Objective: find the biaxial strain in the (010) plane at which the minimum direct gap of SiGe4SnN8 (C2/m) reaches 1.35 eV within 0.05 eV. Each run is a PBE calculation in VASP 6.6.1. Runs are available only at the following settings: -1.2, 0, +1.2 and +2.4 %.

Run 1, at 0 %: 1.21 eV. Result too low. To establish the direction, the next run is at -1.2 %: 1.45 eV. Between -1.2 % and 0 %, two neighbouring settings, the computed value passes through the target of 1.35 eV. Neither run lies within the tolerance, however. The nearest value, 1.45 eV, belongs to -1.2 %. A linear fit through both results reaches the target at about -0.7 %.